Calculations with r2SCAN in VASP 6.6.1 were run one candidate at a time to find which of 12 crystals of space group C2 gives an effective electron mass of 0.7 mₑ within 0.1 mₑ.

The table below records the band gap of each candidate, as obtained in earlier calculations.

```
candidate	band gap (eV)
Ga3InCd2S8	1.5
MgCu2GeSe2S2	0.8
SiSe2	1.8
KInP2S7	2.5
AlGa5Sb4As2	0.6
Al3Ga3In2As8	0.9
SiGeSn2Se4S4	2.2
ZnIn4CdSe8	1.4
Zr3Ge3N8	2.0
AlIn3Sb2As2	0.5
ZnCdCu4Sn2S8	0.4
HfWO5	2.8
```

The choice was guided by earlier results for crystals of space group C2, among which a larger band gap mostly went with a larger effective electron mass.

1. The initial candidate, HfWO5, yielded an effective electron mass of 2.3 mₑ.
2. Too high. The next candidate, Al3Ga3In2As8, had a smaller band gap (0.9 eV) and gave 0.1 mₑ.
3. A straight line through the last two results put the target at a band gap of about 1.4 eV. Of the remaining candidates, ZnIn4CdSe8 came nearest (1.4 eV) and gave 0.1 mₑ.
4. To bring the value up, a larger band gap was needed. Zr3Ge3N8, at 2.0 eV, was calculated and returned 0.7 mₑ.

The result met the target of 0.7 mₑ within the tolerance, so this was the crystal being sought.